## Which of the crystals of space group C2 reaches the wanted band gap

Target: a band gap of 0.56 eV ± 0.09 eV, among 10 crystals of space group C2. Each band gap is calculated individually with PBE in VASP 6.6.1. The mean atomic mass is available for each candidate beforehand:

| candidate | mean atomic mass (u) |
|---|---|
| CdSi2SnO7 | 36.3 |
| MgHg3Ge2Se8 | 100.2 |
| CsCrP2Se7 | 72.7 |
| GeC2O6 | 21.4 |
| Si9Ge5 | 44.0 |
| TiCdSi2O7 | 29.9 |
| KCrP2S7 | 34.3 |
| RbAgBi2O4 | 84.4 |
| NaCrP2S7 | 32.9 |
| Mg2SiSnN4 | 31.4 |

For crystals of space group C2, earlier results link a higher mean atomic mass to a smaller band gap in most cases. This trend guides which candidate is tried next. For GeC2O6, the first candidate, the calculated band gap is 4.10 eV. Above the target, so the search turns to a higher mean atomic mass. MgHg3Ge2Se8, at 100.2 u, yields 0.52 eV. The search therefore ends here, with this crystal as the one sought.